### Which of the crystals that contain nitrogen reaches the target density

Using PBE+D3(BJ) in VASP, we calculate the density of 10 crystals that contain nitrogen one by one until one reaches 3.93 g/cm³ within 0.10 g/cm³.

Each candidate comes with a known mean atomic mass, listed below.

```json
[
  {"candidate": "HgSe3N", "structure": "C2/m", "mean atomic mass (u)": 90},
  {"candidate": "AlGaAsN", "structure": "P-6m2", "mean atomic mass (u)": 46},
  {"candidate": "AlGa3B4P4N4", "structure": "P-6m2", "mean atomic mass (u)": 29},
  {"candidate": "AlInSbN", "structure": "Pm", "mean atomic mass (u)": 69},
  {"candidate": "MgZnIN", "structure": "R3m", "mean atomic mass (u)": 58},
  {"candidate": "TaIN", "structure": "P3m1", "mean atomic mass (u)": 107},
  {"candidate": "ZrBrN", "structure": "Pmmn", "mean atomic mass (u)": 62},
  {"candidate": "LiGaNCl", "structure": "R3m", "mean atomic mass (u)": 32},
  {"candidate": "AlGa3B4Sb4N4", "structure": "P-6m2", "mean atomic mass (u)": 51},
  {"candidate": "InAgNF", "structure": "R3m", "mean atomic mass (u)": 64}
]
```

Earlier results for crystals that contain nitrogen show that those with a higher mean atomic mass mostly have a higher density. This guides the choice of candidates.

We begin with InAgNF, which gives 7.20 g/cm³.

Since the value lies above the target, we choose a lower mean atomic mass and calculate AlGa3B4P4N4 (29 u), which gives 3.25 g/cm³.

A linear estimate from the last two results suggests a mean atomic mass of about 35 u. Among those left, LiGaNCl is nearest, at 32 u. Its result is 3.97 g/cm³.

That matches the target of 3.93 g/cm³, and the search stops after three runs.